The task is to find which of 9 films that contain lead has a surface energy of 0.638 J/m², within 0.020 J/m². We calculate the surface energy one candidate at a time with PET-OMat-S in UPET 0.3.1.

The table below lists the mean nearest-neighbour distance of each candidate from earlier calculations.

\begin{tabular}{lrrr}
\hline
candidate & crystal structure & film & mean nearest-neighbour distance (Å) \\
\hline
Au2PbP2(110) & Cmcm & 6.4 Å & 2.4179 \\
Pb5TeS4(11-20) & R-3m & 8.6 Å & 2.7925 \\
Pb3SeS2(110) & I4/mmm & 9.0 Å & 2.9362 \\
Pb2TeS(110) & P4/mmm & 12.6 Å & 2.9125 \\
FeRu2Pb(110) & Heusler & 6.6 Å & 2.6071 \\
SnPbSe2(100) & P4/nmm & 8.7 Å & 2.8566 \\
MnCoPb(11-20) & P6\_3/mmc & 4.5 Å & 2.5507 \\
SiGePbC(11-20) & P3m1 & 3.8 Å & 2.0370 \\
Li2SnPb(110) & Heusler & 9.9 Å & 3.0461 \\
\hline
\end{tabular}

The choice draws on earlier results for films that contain lead: where the mean nearest-neighbour distance is larger, the surface energy is mostly lower.

First, SnPbSe2(100) yields 0.194 J/m².

Below target. Next comes MnCoPb(11-20), with a smaller mean nearest-neighbour distance (2.5507 Å), and the result is 0.483 J/m².

A linear estimate places the target at about 2.3866 Å in mean nearest-neighbour distance, so we run Au2PbP2(110), whose mean nearest-neighbour distance of 2.4179 Å is nearest. The result is 0.285 J/m².

Contrary to the guiding rule, Au2PbP2(110) lands further from the target. The mean nearest-neighbour distance does not decide the outcome alone, and we go on. To raise the value, we pick a crystal with a smaller mean nearest-neighbour distance, SiGePbC(11-20) at 2.0370 Å. It gives 0.633 J/m².

That result matches the target within the tolerance, and this crystal is the one the search looks for.